Of 10 crystals that contain silver, one is sought whose maximum zone-centre phonon frequency without LO shift comes to 311.08 cm⁻¹, within 20.00 cm⁻¹. Each candidate is calculated in turn with SevenNet-0 in SevenNet. From earlier calculations, the candidates have the following values of volume per atom:

| candidate | volume per atom (Å³) |
|---|---|
| AlAgGe2O6 (R-3) | 13.07 |
| YTi2AgO6 (Pmn2_1) | 11.55 |
| CdAg2GeSe2S2 (Fmm2) | 25.56 |
| CuAgPdSn (Pm) | 16.74 |
| Li3Ag3Sn2 (Pmm2) | 18.47 |
| In5Ag4Au3 (Cm) | 21.05 |
| ScAlAg2O4 (P-3m1) | 12.81 |
| Ag2SeBr6 (Fm-3m) | 29.20 |
| ScAgO2 (R-3m) | 14.23 |
| Na2CuAgO4 (Amm2) | 14.95 |

For crystals that contain silver, earlier results link a larger volume per atom to a lower maximum zone-centre phonon frequency without LO shift in most cases. The choice of the next candidate follows this trend. Starting with AlAgGe2O6, the result is 611.33 cm⁻¹. This is too high, so the next candidate has a larger volume per atom: In5Ag4Au3, at 21.05 Å³. It gives 160.76 cm⁻¹. Drawing a straight line through the last two results gives a volume per atom of about 18.39 Å³. Li3Ag3Sn2, with 18.47 Å³, lies nearest and yields 298.22 cm⁻¹. The result lies within the tolerance, so this crystal is the one sought. The search took three runs.